**Search among crystals of the WC type that contain copper for a target density**

This search looked for a density of 8.44 g/cm³, within 0.40 g/cm³, among 10 crystals of the WC type that contain copper. The density was computed candidate by candidate with r2SCAN in the unnamed plane-wave code. Each candidate's mean atomic mass was available in advance and is tabulated here.

| candidate | mean atomic mass (u) |
|---|---|
| CuIr | 127.9 |
| NbCu | 78.2 |
| CuAu | 130.3 |
| CuPt | 129.3 |
| TaCu | 122.2 |
| CuRu | 82.3 |
| AlCu | 45.3 |
| ZrCu | 77.4 |
| TiCu | 55.7 |
| CuAg | 85.7 |

For crystals of the WC type that contain copper, earlier results indicated that the density was mostly higher when the mean atomic mass was higher. Candidates were picked on that basis.

Candidate 1, CuRu, gave a density of 10.68 g/cm³. Above target, so the search moved to a lower mean atomic mass: TiCu (55.7 u) gave 6.54 g/cm³. From the last two points, a straight line gave about 67.9 u for the mean atomic mass at the target. ZrCu, with 77.4 u, was nearest among those left and gave 7.19 g/cm³. Below target, so the search moved to a higher mean atomic mass: NbCu (78.2 u) gave 8.58 g/cm³. With this result inside the tolerance, the crystal was identified and no further candidates were examined. The search used four runs.